Adjustment of strain along [100] under uniaxial stress to reach the required volume per atom of TiPtSiGe (Pmn2_1)

For TiPtSiGe (Pmn2_1), the strain along [100] under uniaxial stress was sought at which the volume per atom equalled 16.28 Å³ to within 0.01 Å³. All runs used PBE in Quantum ESPRESSO. Runs were possible only at 0, +1, +2 and +3 %.

The starting point was 0 %. The result was 16.15 Å³.
The last result was too low. The next setting, +2 %, was chosen on the side indicated by the fact that stretching a crystal usually gives it more volume. It gave 16.24 Å³.
By linear estimate from the two latest runs, the target lay near +2.9 %. The next run used +3 % and gave 16.28 Å³.
The result met the target of 16.28 Å³ within the tolerance, so no further runs were made.